## Searching crystals that contain silicon for a target band gap

Using PBEsol+U in SIESTA, we calculate the band gap of 12 crystals that contain silicon one after another until one reaches 5.08 eV within 0.10 eV. Earlier calculations provide the mean nearest-neighbour distance for every candidate, as the following table shows.

| candidate | structure | mean nearest-neighbour distance (Å) |
|---|---|---|
| Si2N2O | Cmc2_1 | 1.679 |
| HfSi3O8 | R3m | 1.647 |
| SiGeO4 | Cmmm | 1.815 |
| HfSiO4 | Cmmm | 1.852 |
| TiSiO4 | P2_1/c | 1.808 |
| Si3SnO8 | R3m | 1.644 |
| SnSiO4 | P2_1/c | 1.829 |
| SiGeO4 | P2_1/c | 1.796 |
| TiSi3O8 | R3m | 1.638 |
| TiSi2O6 | C222 | 1.648 |
| SiO2 | rutile | 1.774 |
| ZrSi2O6 | C222 | 1.663 |

We rely on earlier results for crystals that contain silicon, in which a larger mean nearest-neighbour distance mostly accompanies a smaller band gap, to select among the candidates.

For SiGeO4 (Cmmm), the first candidate, we obtain a band gap of 2.55 eV. This is too low, so we turn to a crystal with a smaller mean nearest-neighbour distance: ZrSi2O6, with 1.663 Å, gives 5.13 eV. This crystal therefore matches the target of 5.08 eV, and the search stops after two runs.